Using PET-MAD-S 1.6 in UPET, I searched for the share of P replaced by N at which the longitudinal speed of sound of Al3Ga2InP6 (Cm) equals 7.2 km/s, within a tolerance of 0.1 km/s. The calculations can only be carried out at 0, 16.7, 66.7 and 83.3 %, so the answer is limited to these settings.

The starting point was 0 %, where the result was 6.3 km/s.
16.7 % was tried next, because the first run, made at the end of the range of settings, gave a value that was too low and left candidates on one side only. It gave 6.5 km/s.
This was a step in the right direction but not a sufficient one, so I went on to 66.7 %. It gave 7.2 km/s.
With this result the target is met within the tolerance, after three runs.